A crystal with a band gap of 4.942 eV, to within 0.200 eV, is to be found among 13 crystals of space group Cm. Each candidate is calculated in turn with mBJ in VASP 6.6.1. The structures used here were obtained beforehand by relaxation with PBEsol. The following table gives the known mean atomic mass of each candidate.

| candidate | mean atomic mass (u) |
|---|---|
| Sn2Sb2Te4Se | 118.92 |
| MgZn3Hg2Te6 | 115.60 |
| Y2HfGeO7 | 49.18 |
| Mg2SeS | 39.91 |
| Mg3Zn5O8 | 32.99 |
| SiGe11 | 68.92 |
| Na3Cu5O4 | 37.56 |
| AlIn2P3 | 58.26 |
| SrTaPbBiO6 | 78.07 |
| CsK3Se6 | 72.40 |
| AlGa3O6 | 33.21 |
| TaBi2SbO8 | 70.72 |
| Al7GaN8 | 23.17 |

Among crystals of space group Cm, a higher mean atomic mass has mostly been found together with a smaller band gap in earlier results, and the selection was guided accordingly.

The first candidate is AlIn2P3, and its band gap comes out as 2.251 eV. With the result too low, Al7GaN8 is taken next, as its mean atomic mass of 23.17 u is lower. It gives 4.959 eV. The target 4.942 eV is thereby met, so this crystal was taken as the one looked for.